The question is which biaxial strain in the (0001) plane brings the maximum zone-centre phonon frequency without LO shift of NaHg2 (P6/mmm) to 114.5 cm⁻¹, within 0.8 cm⁻¹. Each run uses PBE in the unnamed plane-wave code. The search is limited to runs at -1, 0, +1 and +2 %.

The search starts at +2 % and gets 99.4 cm⁻¹.

The first run sat at the edge of the settings and fell short. Only one side is left to try. +1 % comes next and yields 104.5 cm⁻¹.

A linear estimate from the last two runs puts the target near -1.0 %. The closest setting, -1 %, yields 115.0 cm⁻¹.

That is close enough to 114.5 cm⁻¹, within tolerance, so no further run is made.